Calculations with WC in ABINIT were used to find the biaxial strain in the (001) plane giving Zr2HfTiO8 (I-42m) a minimum direct gap of 3.43 eV, within 0.01 eV. These calculations used structures relaxed previously with r2SCAN. No runs were possible between or beyond the listed settings, which were 0, +0.75, +1.5 and +2.25 %.

The search began at 0 %, which gave 3.62 eV. With the first run already at the end of the available settings and its result too high, only one side was left to search. The run at +0.75 % followed and gave 3.57 eV. A straight line through the last two runs reached the target at about +2.85 %. The nearest setting available, +2.25 %, gave 3.43 eV. This was within the tolerance, and the search ended after three runs.